We look for a crystal among 9 crystals that contain sulfur whose minimum direct gap is 2.922 eV, within 0.060 eV. The minimum direct gap is calculated with HSE06, using VASP, for one candidate after the other. Before these calculations, the structures had been relaxed with another method, PBEsol. The table below lists the mean atomic mass of each candidate, which is already known.

```
candidate           mean atomic mass (u)
AlInAu2S4 (P222_1)                  83.0
Cd6TeSe4S (P3m1)                    95.8
BaCu2S2 (I4/mmm)                    65.7
ZrHfS4 (P2_1/m)                     66.3
Mg4Te2SeS (P3m1)                    57.9
Na2SO4 (Fddd)                       20.3
Zn3PbSe2S2 (Cmm2)                   78.2
BiSbS3 (C2)                         85.4
BeCd5Se3S3 (P3m1)                   75.3
```

For crystals that contain sulfur, a higher mean atomic mass has mostly gone together with a smaller minimum direct gap in earlier results, and this helps us decide which candidate to try. First, we calculate BaCu2S2. The result is 1.345 eV. Too low. The next choice is Mg4Te2SeS, with a lower mean atomic mass of 57.9 u, and it yields 2.607 eV. That is too low. Moving to a lower mean atomic mass, we take Na2SO4, whose mean atomic mass is 20.3 u. Its result is 7.028 eV. After three runs, the search ends without a match. From the results so far and the rule that guided the search, the crystal we are looking for should have a mean atomic mass between 20.3 u and 57.9 u. However, none of the untried candidates falls in that range. The closest result was that of Mg4Te2SeS, at 2.607 eV.